**Looking through crystals that contain silicon for a given maximum zone-centre phonon frequency without LO shift**

Using rev-vdW-DF2 in VASP 6.6.1, we calculate the maximum zone-centre phonon frequency without LO shift of 13 crystals that contain silicon one at a time until one comes to 985.26 cm⁻¹, within 30.00 cm⁻¹. The mean atomic mass of each candidate is already known and is listed below.

| candidate | structure | mean atomic mass (u) |
|---|---|---|
| SiPbSbP | R3m | 97 |
| HfPtSi | half-Heusler | 134 |
| SiC | P6_3/mmc | 20 |
| ZrSiC2 | R3m | 36 |
| SiPbAs2 | R3m | 96 |
| SiSnC2 | P-6m2 | 43 |
| AlSiPS | P3m1 | 30 |
| AlSiTe | R-3m | 61 |
| SiSe2 | Ibam | 62 |
| AlSiSe | R-3m | 45 |
| SiCO4 | Cmmm | 17 |
| SiI4 | P-43m | 107 |
| SiH | P-3m1 | 15 |

Previous results for crystals that contain silicon point to a simple trend, in which those with a higher mean atomic mass mostly have a lower maximum zone-centre phonon frequency without LO shift. The choice of candidates follows this trend. For the first candidate, SiPbAs2, the calculation gives 417.95 cm⁻¹. Since this falls short, the next candidate should have a lower mean atomic mass. We take AlSiSe, with 45 u, and get 488.57 cm⁻¹. The value is too low. SiCO4 has a lower mean atomic mass, namely 17 u, so it comes next, giving 976.30 cm⁻¹. The value agrees with the target within the tolerance, and the search is complete after three runs.